## Finding a crystal with a given Debye temperature among crystals of four elements

PBE calculations in CP2K, done one candidate at a time, are used to find which of 10 crystals of four elements has a Debye temperature within 20 K of 511 K. The volume per atom of each candidate is known from earlier calculations and is listed in the table below.

| candidate | structure | volume per atom (Å³) |
|---|---|---|
| Ba2ZrSnO6 | P4/mmm | 15.17 |
| ZnSnTeSe | R3m | 29.38 |
| Ba2TiSnO6 | Fm-3m | 14.08 |
| Ga4SbAs2P | I-42m | 24.64 |
| Ba6SnPbO2 | Fm-3m | 34.63 |
| NbCrCN | P3m1 | 9.75 |
| TiAlCoPt | Pmmm | 13.93 |
| Zn2GePbO6 | R3 | 11.51 |
| TiSi2SnO8 | Immm | 9.83 |
| B3AsPN | P3m1 | 10.57 |

The choice is guided by earlier results for crystals of four elements, in which a larger volume per atom mostly goes with a lower Debye temperature.

1. We start with B3AsPN, which gives 694 K.
2. Because the last result is too high, the next choice is Ba2ZrSnO6, a crystal with a larger volume per atom (15.17 Å³). It gives 502 K.

This matches the target of 511 K within the tolerance, so this crystal is the one we were looking for, found after two runs.